The transverse strain of FeCO3 (R-3c) was to be brought to -0.8 %, within 0.1 %, by choice of the strain along [1-100] under uniaxial stress. The runs used r2SCAN in VASP. No runs were possible between or beyond the listed settings, which were -3, -1.5, +1.5 and +3 %.

At -3 %, the first run gave 1.1 %.

With the value so far too high, the search moved to the side indicated by the physics, because a crystal that is stretched in one direction usually shrinks across it. The run at +1.5 % gave -0.6 %.

The step had helped but fell short, and a run further on at +3 % gave -0.8 %.

The result fell within the tolerance, and no further runs were needed.

The runs were made in the following order.

| strain (%) | transverse strain (%) |
|---|---|
| -3 | 1.1 |
| 1.5 | -0.6 |
| 3 | -0.8 |